Among 9 crystals that contain niobium, a crystal is sought whose band gap equals 2.3 eV, within 0.1 eV. Each candidate is calculated in turn with PBEsol+DMFT in w2dynamics. Structural relaxation preceded the calculations and was carried out with HSE06. The DMFT results are for the paramagnetic state at 600 K. For all candidates, the mean atomic mass is known already, as listed here.

```
candidate,structure,mean atomic mass (u)
La2TaNbS8,C2,67.3
NbCuN2,R-3m,46.1
CaNbNO2,P4mm,35.8
NbCoGe,half-Heusler,74.8
LaNbS4,C2/c,60.0
NbAlO4,C2/m,30.6
SrNbNO2,P4mm,45.3
NbCoSi,half-Heusler,60.0
BaNbNO2,P4mm,55.2
```

For crystals that contain niobium, earlier results indicate that the band gap is mostly smaller where the mean atomic mass is higher. This trend guides the choice.

First in line is NbAlO4. Its calculated band gap is 4.9 eV.

Since the result exceeds the target, the next candidate is BaNbNO2, with a higher mean atomic mass of 55.2 u. Its result is 2.3 eV.

That crystal meets the target of 2.3 eV, and the search stops here.